We look for the biaxial strain in the (001) plane at which Li2W2O7 (P-1) has a volume per atom of 12.77 Å³, within 0.03 Å³, and run PET-OMat-S calculations in UPET to find it. For this question, the data set offers runs at -2, -1, 0, +1 and +2 % and nowhere else.

The search begins at 0 %, which gives 13.05 Å³.

The current value is too high, and stretching a crystal usually gives it more volume. The search therefore continues with -1 %, where it finds 12.89 Å³.

A straight line through the last two runs reaches the target at about -1.8 %. The nearest available setting is -2 %, which gives 12.75 Å³.

The target, 12.77 Å³, is reached within the tolerance, and the search stops.